Target: a band gap of 0.771 eV, within 0.090 eV. Candidates: 15 films that contain silver. Method: HSE06 in the unnamed code, one candidate at a time. Below is the mean nearest-neighbour distance for each candidate. These values come from earlier calculations.

```
candidate        crystal structure    film  mean nearest-neighbour distance (Å)
InAg2BS4(100)                  I-4   5.5 Å                               2.1214
CdAg2SiS4(100)               I-42m  11.0 Å                               2.2464
Ag3AsS4(100)                Pmn2_1  15.5 Å                               2.3062
BaAgP(11-20)              P6_3/mmc   6.6 Å                               2.7288
Ag2SeO4(001)                  Fddd  15.7 Å                               1.8509
Ag2GeTeS2(010)                Imm2   5.9 Å                               2.3557
Ag2SO3(001)                 P2_1/c  14.1 Å                               1.7737
AlAgHg2S4(100)               I-42m   5.8 Å                               2.3044
Al2CuAgTe4(100)              I-42m   6.1 Å                               2.5251
Mg2AlAgS4(100)               I-42m   5.7 Å                               2.2787
AlAgO2(10-10)             P6_3/mmc  10.0 Å                               1.9331
Ag2SnSeS2(100)              Cmc2_1  18.3 Å                               2.4428
MgAg2GeTe4(100)              I-42m  15.8 Å                               2.6469
GaAg2BS4(100)                  I-4  13.7 Å                               2.1243
SrAgBiSe3(010)              P2_1/m   6.3 Å                               2.7116
```

In earlier results for films that contain silver, the mean nearest-neighbour distance and the band gap mostly move in opposite directions. A larger mean nearest-neighbour distance points to a smaller band gap. This guides the search.

We start with GaAg2BS4(100). It gives 2.186 eV.

This is too high. So a crystal with a larger mean nearest-neighbour distance is next: MgAg2GeTe4(100), with 2.6469 Å. It gives 0.786 eV.

This is the crystal the search looked for.